Reaching a chosen lattice parameter b in MgGeO3 (C2/c) by adjusting pressure

For MgGeO3 (C2/c), we search for the pressure that yields a lattice parameter b of 8.863 Å, allowing a deviation of 0.008 Å. Each trial is a calculation with PBEsol+D3(BJ) in SIESTA. Runs can be made at 0, 1.5, 3, 4.5 and 6 GPa, but not at values in between or beyond these.

The first run, at 3 GPa, gives 8.815 Å. The result up to this point is too low. It is known that pressure usually shortens the lattice parameters, so the setting has to be shifted accordingly, and with 0 GPa the calculation gives 8.905 Å.

The linear estimate based on the two most recent runs is about 1.4 GPa. Since 1.5 GPa is the nearest setting available, we calculate there and find 8.860 Å. That is within the tolerance around the target of 8.863 Å, which brings the search to an end.